Goal: find the biaxial strain in the (001) plane that brings the volume per atom of CuAuBi2S4 (Pm) to 22.43 Å³ within 0.03 Å³, using PBEsol calculations in GPAW. Runs are available only at -1.5, -0.75, 0, +0.75 and +1.5 %.

The first run, at 0 %, gives 22.31 Å³. The value so far is too low. Since stretching a crystal usually gives it more volume, I moved to +0.75 %, which gave 22.45 Å³.

This is close enough to the target of 22.43 Å³, and the search ends after two runs. Exactly 22.43 Å³ would need about +0.643 %, interpolated between the runs.